**Exercise: screening crystals of space group Pmm2 that contain oxygen for a chosen density**

The task is to find, among 8 crystals of space group Pmm2 that contain oxygen, a crystal whose density is 3.4 g/cm³ within 0.1 g/cm³. I run vdW-DF-cx in SIESTA 5.4.2 for one candidate after another. Below is the mean atomic mass of all candidates, known before the search.

| candidate | mean atomic mass (u) |
|---|---|
| TiMnBr2O2 | 49 |
| ZrHfSe2O2 | 77 |
| HfMnBr2O2 | 71 |
| CaTiCl2O2 | 32 |
| Ca3ZnO4 | 31 |
| ZnCu3O4 | 40 |
| ZrMnBr2O2 | 56 |
| TiCdCl2O2 | 44 |

For crystals of space group Pmm2 that contain oxygen, a higher mean atomic mass has mostly gone with a higher density in earlier results, and this guides my choice.

For ZrHfSe2O2, the first candidate, I get a density of 6.4 g/cm³.

Since the value is too high, I move to ZnCu3O4, whose mean atomic mass is lower at 40 u. The result is 6.2 g/cm³.

The result is above the target. I therefore choose Ca3ZnO4, with a lower mean atomic mass of 31 u, and get 3.4 g/cm³.

That fits 3.4 g/cm³ within the tolerance, and the search ends after three runs.